Among 11 crystals of space group P4/mmm that contain arsenic, a crystal with a volume per atom of 22.68 Å³, within 0.60 Å³, was sought. Candidates were calculated one after another with PBE in the unnamed plane-wave code.

The mean atomic mass was already known for every candidate, as listed below.

\begin{tabular}{lr}
\hline
candidate & mean atomic mass (u) \\
\hline
AlAs5 & 66.93 \\
Ga3InAs2 & 78.97 \\
Ga4As3N & 64.71 \\
Ge2As3 & 74.01 \\
LaLuAs2 & 115.93 \\
Sc7As & 48.70 \\
AlGa2As3 & 65.20 \\
Ga7As & 70.37 \\
InB2As3 & 60.20 \\
As3F & 60.94 \\
Ga3InAsP & 71.65 \\
\hline
\end{tabular}

Earlier results for crystals of space group P4/mmm that contain arsenic had shown that those with a higher mean atomic mass mostly had a larger volume per atom. This guided the choice of candidates.

The first candidate, LaLuAs2, gave a volume per atom of 26.62 Å³.

A result that high called for a lower mean atomic mass. The next candidate, Ga3InAs2, with a mean atomic mass of 78.97 u, gave 34.09 Å³.

Ga3InAs2 did not follow the expected trend. Its result lay further from the target, showing that more than the mean atomic mass mattered, and the search continued from there. Since the value was above the target, the search moved to a lower mean atomic mass with Sc7As, at 48.70 u, which gave 22.54 Å³.

With this result, the crystal that had been sought was found after three runs.